# Tuning the density of AgAuF4 (I4/mcm) by biaxial strain in the (001) plane

I now ask what biaxial strain in the (001) plane brings the density of AgAuF4 (I4/mcm) to 7.26 g/cm³, allowing a tolerance of 0.01 g/cm³. To find out, I carried out a series of vdW-DF-cx calculations in SIESTA 5.4.2. The available data are limited to the settings -2, -1, 0, +1 and +2 %.

The first run, at 0 %, gives 7.12 g/cm³. It is known that stretching a crystal usually lowers its density. With the current value too low, this points me towards -2 %, where the result is 7.26 g/cm³. That is close enough to 7.26 g/cm³, and the search is complete.